### Picking one of the crystals that contain rhenium by its degree of spin polarisation near the Fermi level

Goal: find which of 14 crystals that contain rhenium has a degree of spin polarisation near the Fermi level of 45.7 %, within 3.0 %. We calculate the degree of spin polarisation near the Fermi level one candidate at a time with rev-vdW-DF2 in VASP.

We already have the mean atomic mass of each candidate, listed here:

```json
[
  {"candidate": "ZrReSnSe6 (P3m1)", "mean atomic mass (u)": 96.7},
  {"candidate": "TaReSe2S2 (P-6m2)", "mean atomic mass (u)": 98.2},
  {"candidate": "PtReSnS6 (P3m1)", "mean atomic mass (u)": 76.9},
  {"candidate": "PdReSe2S2 (P3m1)", "mean atomic mass (u)": 85.8},
  {"candidate": "ReSnS4 (P3m1)", "mean atomic mass (u)": 72.2},
  {"candidate": "ReWTeSe3 (P3m1)", "mean atomic mass (u)": 122.4},
  {"candidate": "TiReTe4 (P-6m2)", "mean atomic mass (u)": 124.1},
  {"candidate": "NbReTe4 (P3m1)", "mean atomic mass (u)": 131.6},
  {"candidate": "FeReSe2S2 (P3m1)", "mean atomic mass (u)": 77.4},
  {"candidate": "PtReTe4 (P2/m)", "mean atomic mass (u)": 148.6},
  {"candidate": "ReSnSe4 (P3m1)", "mean atomic mass (u)": 103.5},
  {"candidate": "VReTe2Se2 (P-6m2)", "mean atomic mass (u)": 108.4},
  {"candidate": "ReMoSe4 (R3m)", "mean atomic mass (u)": 99.7},
  {"candidate": "ReSnTe2S2 (P-6m2)", "mean atomic mass (u)": 104.0}
]
```

Within crystals that contain rhenium, earlier results show that a higher mean atomic mass mostly means a lower degree of spin polarisation near the Fermi level. The search relies on this rule for these crystals only.

Starting candidate PdReSe2S2. Result: 67.0 %.

Too high. We pick ReSnTe2S2 with a higher mean atomic mass of 104.0 u and obtain 3.7 %.

Linear estimate: a mean atomic mass of about 91.9 u. Nearest remaining candidate: ZrReSnSe6 (96.7 u). Result: 41.5 %.

The search ends with no match after three runs. Judging by the results and the guiding rule, the wanted mean atomic mass lies between 85.8 u and 96.7 u, but the untried candidates offer nothing there. The best result remains 41.5 % for ZrReSnSe6.